Tuning the mean nearest-neighbour distance of RhRu (C2/m) by thickness of a film with (001) faces

For RhRu (C2/m), the thickness of a film with (001) faces that gives a mean nearest-neighbour distance of 2.5827 Å, within 0.0030 Å, is sought with SevenNet-0 calculations in SevenNet 0.13.0. The search is limited to runs at 4.1, 8.2, 12.3 and 16.5 Å.

A first calculation at 16.5 Å yields 2.6065 Å.

The first run used the extreme setting and gave a value that is too high, so only settings on one side remain. The next is 12.3 Å, which gives 2.6052 Å.

Right direction, too short a step. The next run, at 8.2 Å, gives 2.5825 Å.

The result lies within tolerance, and the search is complete after three runs.

Every run described, listed in order:

| thickness (Å) | mean nearest-neighbour distance (Å) |
|---|---|
| 16.5 | 2.6065 |
| 12.3 | 2.6052 |
| 8.2 | 2.5825 |